Finding the pressure that gives ZrSnPb2O6 (I4/m) a set volume per atom

At which pressure does ZrSnPb2O6 (I4/m) reach a volume per atom of 14.150 Å³, within 0.070 Å³? SevenNet-0 calculations in SevenNet 0.13.0 answer this. Runs are possible only at 0, 4, 8 and 16 GPa.

A first run at 16 GPa yields 13.049 Å³. Because pressure lowers the volume per atom, a value that is too low calls for 4 GPa. Result: 13.933 Å³. A straight line through the last two runs reaches the target near 1.1 GPa. The nearest available setting, 0 GPa, gives 14.294 Å³. Between neighbouring settings 0 GPa and 4 GPa the result passes 14.150 Å³ without coming within the tolerance. Best: 0 GPa, 14.294 Å³. Interpolated estimate: about 1.6 GPa.